Task: find the biaxial strain in the (0001) plane at which LaHg2 (P6/mmm) has a density of states near the Fermi level of 0.861 states/eV per atom, give or take 0.004 states/eV per atom. Each run uses PBEsol in Elk. The structures were relaxed beforehand with r2SCAN. Only a fixed set of settings is allowed: -3, -2, -1 and 0 %.

To begin, we take -3 %. This yields 0.885 states/eV per atom. Starting at an extreme setting gave a value that was too high. Only one direction is now open. The next run uses -2 % and returns 0.863 states/eV per atom. The target is met, so the search finishes.